At what biaxial strain in the (001) plane is the strain normal to the plane of IrMoO5 (Amm2) equal to 1.162 %, within 0.100 %? We answer with PBEsol runs in VASP 6.6.1. The search is restricted to -2.4, -1.2, +1.2 and +2.4 %, since no other settings can be run.

The first run, at +1.2 %, gives −0.482 %. Because a crystal that is stretched in a plane usually gets thinner across it, a result that is too low calls for −1.2 % next. It gives 0.533 %. A linear estimate gives about −2.7 %. The nearest setting that can be run is −2.4 %. It gives 1.106 %. This lies within the tolerance, so the search ends after three runs.